## Finding the biaxial strain in the (0001) plane that gives Cu2TeSe (P-6m2) the density I want

The aim is to locate the biaxial strain in the (0001) plane for which the density of Cu2TeSe (P-6m2) comes to 6.983 g/cm³ within 0.005 g/cm³, using revPBE in SIESTA 5.4.2. Runs are only possible at -3, -2, -1 and 0 %, so the answer has to come from one of those settings.

The first run, at 0 %, gives 6.900 g/cm³. At this point the result is too low. We know that stretching a crystal usually lowers its density, so the search moves to -2 %, and that run gives 6.973 g/cm³. Continuing in the same direction to -3 %, since the previous step did not go far enough, gives 6.999 g/cm³. The target of 6.983 g/cm³ lies between the results for -3 % and -2 %, which are neighbouring settings, but neither result is within the tolerance. The closest is -2 % at 6.973 g/cm³, and a straight line between the two results would reach the target at about -2.4 %.

To keep track of everything, I have put all the runs in one table, in the order they were done.

```
strain (%)	density (g/cm³)
0	6.900
-2	6.973
-3	6.999
```